Finding the strain along [110] under uniaxial stress that gives YPdBi (half-Heusler) a chosen density

Which strain along [110] under uniaxial stress gives YPdBi (half-Heusler) a density of 8.973 g/cm³? A deviation of up to 0.008 g/cm³ is accepted. The density is calculated with PET-MAD-S 1.6 in UPET 0.3.1. Calculations can be done for 0, +1, +2 and +3 % and for no other setting.

A first calculation at 0 % gives 8.991 g/cm³. The value so far is too high. Since stretching a crystal usually lowers its density, the next setting is +1 %. It gives 8.953 g/cm³. No setting meets the target of 8.973 g/cm³. The neighbouring settings 0 % and +1 % bracket it, but neither result is within the tolerance. The closer one is 0 %, with 8.991 g/cm³. A straight line between the two results reaches 8.973 g/cm³ at about +0.5 %.